Among 9 tellurium-doped crystals that contain phosphorus, a crystal with a substitution energy of 0.323 eV, within 0.060 eV, was sought. The substitution energy was calculated for one candidate at a time with r2SCAN in the unnamed code. For each candidate, the distance to the site's neighbours is available from earlier calculations and is given in the following table.

```json
[
  {"candidate": "RuP3", "crystal structure": "P-1", "defect": "Te-doped, cell of 48 atoms", "mean distance to neighbours (Å)": 2.460},
  {"candidate": "AlIn4Sb2P3", "crystal structure": "R3m", "defect": "Te-doped, cell of 30 atoms", "mean distance to neighbours (Å)": 2.817},
  {"candidate": "YAlAsP", "crystal structure": "Pmm2", "defect": "Te-doped, cell of 32 atoms", "mean distance to neighbours (Å)": 2.883},
  {"candidate": "Al4SbAs2P", "crystal structure": "P-42m", "defect": "Te-doped, cell of 32 atoms", "mean distance to neighbours (Å)": 2.726},
  {"candidate": "MgGeP2", "crystal structure": "I-42d", "defect": "Te-doped, cell of 32 atoms", "mean distance to neighbours (Å)": 2.732},
  {"candidate": "Zn2Si2As3P", "crystal structure": "C2", "defect": "Te-doped, cell of 32 atoms", "mean distance to neighbours (Å)": 2.626},
  {"candidate": "GaP", "crystal structure": "zinc blende", "defect": "Te-doped, cell of 54 atoms", "mean distance to neighbours (Å)": 2.642},
  {"candidate": "Ga3InP4", "crystal structure": "Amm2", "defect": "Te-doped, cell of 32 atoms", "mean distance to neighbours (Å)": 2.717},
  {"candidate": "AlInAsP", "crystal structure": "Pmm2", "defect": "Te-doped, cell of 32 atoms", "mean distance to neighbours (Å)": 2.794}
]
```

Earlier results for tellurium-doped crystals that contain phosphorus show that those with a larger distance to the site's neighbours mostly have a lower substitution energy. This trend guided the choice of candidates. The first candidate is Te-doped Ga3InP4, with a substitution energy of 1.285 eV. This is above the target, so a crystal with a larger distance to the site's neighbours was chosen next: Te-doped AlIn4Sb2P3, whose distance to the site's neighbours is 2.817 Å. It gives 0.314 eV. With this result within the tolerance, the search is complete. It required two runs.